PBEsol calculations in GPAW 26.7.0 are used to find the biaxial strain in the (001) plane at which the mean nearest-neighbour distance of HfVSiGe (Pmm2) equals 2.6520 Å to within 0.0020 Å. Runs are available at 0, +1.2, +2.4 and +3.6 % and at no other settings.

The search opens with a run at 0 %, which gives 2.6216 Å. The value obtained so far is too low. Since stretching a crystal usually moves its atoms apart, the next run uses +2.4 %, which gives 2.6530 Å. With 2.6530 Å at +2.4 %, the target is met, and the search ends after two runs.